# Locating the share of Zn replaced by Mg at which LaZn (CsCl type) attains a prescribed lattice parameter a

This section follows a search for the share of Zn replaced by Mg that gives LaZn (CsCl type) a lattice parameter a of 3.775 Å, within 0.010 Å, the lattice parameter a being calculated with r2SCAN in the unnamed plane-wave code. Runs are possible at no settings other than 0, 25, 50, 75 and 100 %, so the question can be answered only to within the spacing of this set.

We begin at 50 %, where the calculation gives 3.858 Å. The result exceeds the target. With only one run it is not yet known which way the setting should change, so a second run follows at 0 %, and it yields 3.753 Å. The target is now bounded by the results at 0 % and 50 %. A run at 25 %, which lies between the two, gives 3.803 Å. With 0 % and 25 % adjacent among the available settings and their results lying on opposite sides of 3.775 Å, no setting remains that could satisfy the tolerance. The nearest result, 3.753 Å, comes from 0 %. A linear estimate between the two suggests that the target would be met at about 11 %.

The runs described above are collected in the following table in the order in which they were carried out.

| share replaced (%) | a (Å) |
|---|---|
| 50 | 3.858 |
| 0 | 3.753 |
| 25 | 3.803 |